The question here concerns W3MoSe4S4 (Pmm2): for what biaxial strain in the (010) plane is its volume per atom equal to 17.72 Å³, within 0.06 Å³? I address it with GFN1-xTB, as implemented in tblite. Calculations are available only at the following settings: -2, -1, 0, +1 and +2 %.

At +1 %, the starting point, the result is 18.30 Å³. It is known that stretching a crystal usually gives it more volume. With the current value too high, this points me towards -1 %, where the result is 17.68 Å³. The result falls within the tolerance, and two runs were enough to reach it. If I interpolate between the runs, the value 17.72 Å³ itself corresponds to about -0.87 %.